The task is to find, among 14 crystals that contain tin, one whose formation energy is -0.78 eV/atom, within 0.10 eV/atom. Candidates are calculated one after another with PBEsol in the unnamed code.

The candidates and their volume per atom, as found in earlier calculations, are these:

```
candidate	structure	volume per atom (Å³)
Si2Sn	P6/mmm	19.5
Ag2HgSnTe3S	Cc	30.4
Zr2AuIrSn2	R3m	21.5
Fe2RuSn3	Imma	18.0
Ba2MoSnP4O16	C2/m	14.1
Mg5SnO6	Cm	13.1
VSnN2F2	Pm	12.3
Mg4SiSnO8	F-43m	10.4
CuAg3Au2Sn2	Pm	17.6
Al2Ga2SnO8	C2/m	11.2
WSnO5	I4mm	18.6
Si2Ge3SnN8	Pm	12.4
SiGeSn2	R3m	27.8
Si2Ge3Sn3	Fmm2	26.2
```

For crystals that contain tin, earlier results show that the formation energy is mostly higher where the volume per atom is larger. We let this guide the search.

For VSnN2F2, the first crystal calculated, the formation energy is -1.20 eV/atom. Because the result is too low, Mg5SnO6 is calculated next. Its volume per atom of 13.1 Å³ is larger, and it yields -2.33 eV/atom. With Mg5SnO6, the value moved the wrong way despite the guide, which shows that the volume per atom does not decide everything. We carry on. Because the result is too low, Zr2AuIrSn2 is calculated next. Its volume per atom of 21.5 Å³ is larger, and it yields -0.78 eV/atom. This crystal meets the target, and the search ends after three runs.